### Finding the biaxial strain in the (100) plane that gives Si6GeC (Cm) a chosen density

The question is which biaxial strain in the (100) plane brings the density of Si6GeC (Cm) to 2.932 g/cm³, within 0.008 g/cm³. Runs with optB88-vdW in SIESTA are used to find it. The search is restricted to -3.6, -2.4, -1.2 and 0 %, since runs are possible at these settings alone.

At 0 %, the result is 2.778 g/cm³. The last result was too low. The correction follows from the fact that stretching a crystal usually lowers its density. The next run was made at −1.2 %. This gave 2.829 g/cm³. The last two runs suggest, by a linear estimate, a setting of about −3.6 %. The closest available one is −3.6 %. It gives 2.934 g/cm³. This result lies within the tolerance, so the search ends here.